Which of 12 crystals with the rock-salt structure has a density of 9.342 g/cm³, within 0.200 g/cm³? The density is calculated with PBE+SOC in VASP 6.6.1, one candidate at a time.

For each candidate, the mean atomic mass is known in advance. It is listed here.

```
candidate  mean atomic mass (u)
RbH                       43.24
PbSe                     143.09
RbCl                      60.46
RbBr                      82.69
MnSi                      41.51
BaS                       84.70
CdTe                     120.00
HgTe                     164.09
CaSe                      59.52
InAs                      94.87
KBr                       59.50
AgBr                      93.89
```

We can be guided by a trend seen before in crystals with the rock-salt structure: those with a higher mean atomic mass mostly have a higher density. Our first choice is PbSe, which gives 7.931 g/cm³. The value falls short, which points to a crystal with a higher mean atomic mass. For HgTe (mean atomic mass 164.09 u) the calculation yields 9.393 g/cm³. That matches the target of 9.342 g/cm³, and the search is complete.